## Matching a required bulk modulus within crystals of space group Im-3m

Among 11 crystals of space group Im-3m, one with a bulk modulus of 116.05 GPa (tolerance 7.00 GPa) is sought. The bulk modulus is calculated candidate by candidate using PET-OMAD-S in UPET.

The formation energy of each candidate, known from earlier calculations, is listed below.

```
candidate  formation energy (eV/atom)
AlRu4Si3                        -0.76
Ti4Be3Ru                        -0.25
InSb7                            0.15
Li3LaAg4                        -0.02
VRh12Sb3                        -0.30
ScZr3Ru4                        -0.66
Al4RhIr3                        -0.97
Al4Rh3Ir                        -1.06
LiSc3Pd4                        -0.79
Te3Se                            0.02
LiLa3Ag4                        -0.24
```

In earlier results for crystals of space group Im-3m, those with a higher formation energy have mostly had a lower bulk modulus. This trend, which holds for crystals of space group Im-3m, is used to guide the choice.

LiLa3Ag4 is tried first and gives 49.95 GPa.

As the result is too low, the search moves to a lower formation energy, choosing AlRu4Si3 (-0.76 eV/atom). This gives 236.80 GPa.

The last two results, joined by a straight line, reach the target at a formation energy of approximately -0.42 eV/atom. The next candidate is therefore VRh12Sb3 (-0.30 eV/atom), giving 221.43 GPa.

The result exceeds the target, so a crystal with a higher formation energy is needed. Ti4Be3Ru, with -0.25 eV/atom, gives 144.39 GPa.

The search ended without a match. Going by the results so far and the rule that guided the search, the wanted crystal should have a formation energy between -0.25 eV/atom and -0.24 eV/atom, but none of the untried candidates falls within that range. The closest result was that of Ti4Be3Ru, at 144.39 GPa.